Goal: among 9 crystals that contain cadmium, find one whose band gap is 2.736 eV, allowing 0.090 eV either way. We run r2SCAN in VASP 6.6.1 for one candidate at a time. We relaxed the structures with PBEsol first and then ran the calculations on them.

We already have the mean atomic mass for each candidate, so we list it here:

| candidate | structure | mean atomic mass (u) |
|---|---|---|
| CdPbTeSe | P3m1 | 131.5 |
| Cd2SnO4 | spinel | 58.2 |
| CdCN2 | R-3m | 38.1 |
| Cd2Si2Sb3P | C2 | 84.7 |
| CdAuPb8 | C222 | 196.7 |
| Hf2Cd3SnO9 | P3m1 | 63.8 |
| Cd5HgSe6 | P-3m1 | 103.0 |
| Zn3CdS4 | P3m1 | 54.6 |
| SrCd2Ge2 | I4/mmm | 91.5 |

Among crystals that contain cadmium, a higher mean atomic mass has mostly gone together with a smaller band gap in earlier results, which helps guide the choice here.

We start with SrCd2Ge2, which gives 0.000 eV. Too low, so the next candidate should have a lower mean atomic mass. We take Zn3CdS4 (54.6 u) and get 2.171 eV. A linear estimate based on the last two results lands at a mean atomic mass of about 45.0 u. The nearest remaining candidate, CdCN2 (38.1 u), gives 2.796 eV. This crystal meets the target of 2.736 eV within the tolerance, and the search ends.